**Which of the crystals of three elements has the wanted minimum direct gap**

This entry searches 13 crystals of three elements for a minimum direct gap of 5.36 eV, within 0.10 eV. Each candidate is calculated in turn with r2SCAN+D3(BJ) in GPAW. Structures were relaxed beforehand with PBE+D3(BJ).

The mean atomic mass is available for all candidates before the search. The list follows.

```
candidate,structure,mean atomic mass (u)
MgB2H8,P-3m1,4.9
MgPbO2,P4mm,65.9
LiBiBr4,C2/m,89.3
AlB3N4,Pmm2,14.4
CdHgI4,P-4m2,136.8
SnSeS,P2/m,76.6
In2SeS,P-3m1,85.2
Sn2I3Br,P3m1,116.3
Sn2SeS3,P3m1,68.8
LiH2N,P-42_1m,5.7
SiPBr,Ima2,46.3
BaSiN2,P3m1,48.4
Mg3H4Se5,P-3m1,39.3
```

The choice is guided by earlier results for crystals of three elements. In these, a higher mean atomic mass mostly comes with a smaller minimum direct gap.

1. First candidate: SiPBr, with a minimum direct gap of 1.51 eV.
2. Below the target. The search turns to MgB2H8, whose mean atomic mass is 4.9 u, a lower value. Its result is 5.37 eV.

The crystal meets the target. No further candidates are needed.